# A crystal with a chosen density among crystals that contain iron

The question is which of 15 crystals that contain iron has a density of 8.454 g/cm³, to within 0.300 g/cm³. We answer it with PBEsol calculations in VASP, one candidate at a time. The table collects the mean atomic mass of the candidates, which we know before starting.

| candidate | structure | mean atomic mass (u) |
|---|---|---|
| FeCoPd2 | P2/m | 82 |
| FeNiN | P4/mmm | 43 |
| Fe2CoCu | Cmmm | 59 |
| YFeAsO | P4/nmm | 59 |
| SrFe2O3 | Cmmm | 41 |
| Sr2TiFeO6 | Fm-3m | 37 |
| Fe3Co2Ni | P4/mmm | 57 |
| Fe3CoPd3 | Cm | 78 |
| MgFe4NiO8 | F-43m | 31 |
| GaFeP2O6 | R3m | 28 |
| Ga3FeO6 | R3 | 36 |
| Fe3Co | P4/mmm | 57 |
| Mg3FeSi2O8 | Pmc2_1 | 22 |
| GaFe2O4 | spinel | 35 |
| FeSnH2 | Cmmm | 44 |

Among crystals that contain iron, a higher mean atomic mass mostly goes with a higher density in earlier results. We use this trend to choose the next candidate. We start with Ga3FeO6, whose density comes out at 6.089 g/cm³. Since the result is too low, the next candidate has a higher mean atomic mass. For Fe3Co2Ni (57 u), we obtain 8.686 g/cm³. This crystal meets the requirement, and no further candidates need checking.